A search over the strain along [001] under uniaxial stress for a desired transverse strain in NaMnFeO4 (Imma)

The aim is to determine the strain along [001] under uniaxial stress at which the transverse strain of NaMnFeO4 (Imma) reaches 0.648 % to within 0.060 %. The question is addressed through calculations with PBE in VASP. Runs were possible at -1.5, -0.75, +0.75 and +1.5 % only, and the discussion below is confined to these settings.

At -0.75 %, the initial calculation yields a value of 0.314 %. At -1.5 %, the calculation gives 0.625 %. This setting was selected because the preceding value was too low and because a crystal that is stretched in one direction usually shrinks across it. The deviation from the target is within the tolerance. The search is accordingly complete after two runs.